At which share of P replaced by Ge does the maximum gap near the Fermi level of AlInP2 (P-4m2) reach 0.23 eV, within 0.06 eV? Calculations with PBEsol in Quantum ESPRESSO 7.5 answer this. All calculations use structures relaxed earlier with PBE. Runs can be performed at 0, 6.25, 12.5 and 25 % and at no other setting.

First run: 0 %, with 1.46 eV. With the first run at an extreme setting giving too high a value, the search can continue on one side only. It continues with 12.5 %, which gives 0.48 eV. The last step fell short in the right direction, so 25 %, further on, comes next: 0.23 eV. The result is within the tolerance, so the search stops here, after three runs.